Which of 14 crystals that contain gallium has a band gap of 3.6 eV, within 0.2 eV? The band gap is calculated with LAK in VASP, one candidate at a time. The structures used here come from an earlier relaxation with PBEsol. The following table gives the known mean atomic mass for each candidate.

| candidate | structure | mean atomic mass (u) |
|---|---|---|
| Ga5SbAs6 | Pmm2 | 76.7 |
| Al3GaIn2N6 | Cm | 38.7 |
| Sc2GaN3 | P-3m1 | 33.6 |
| Ga2InN3 | Immm | 49.4 |
| AlGa2InSe6 | Cm | 75.5 |
| Ba2TaGaO6 | Fm-3m | 62.1 |
| Al2Ga | I4/mmm | 41.2 |
| LiGaO2 | Pna2_1 | 27.2 |
| AlGaCoPd | P4mm | 65.5 |
| Sc2AlGaN4 | P3m1 | 30.3 |
| AlGa3As2P2 | Pm | 56.0 |
| GaInAs2 | P3m1 | 83.6 |
| Cr3Ga | Pm-3n | 56.4 |
| AlGa4Bi5 | I-4 | 135.1 |

The choice is guided by earlier results for crystals that contain gallium, in which a higher mean atomic mass mostly comes with a smaller band gap. For the first candidate, Cr3Ga, the calculation gives 0.0 eV. The result is below the target. We therefore turn to a crystal with a lower mean atomic mass, namely LiGaO2 (27.2 u), and obtain 4.1 eV. A linear estimate based on the last two results points to a mean atomic mass of about 30.8 u. We take Sc2AlGaN4, whose mean atomic mass of 30.3 u is closest among those left, and get 3.6 eV. Since this result lies within the tolerance, this crystal is the one sought.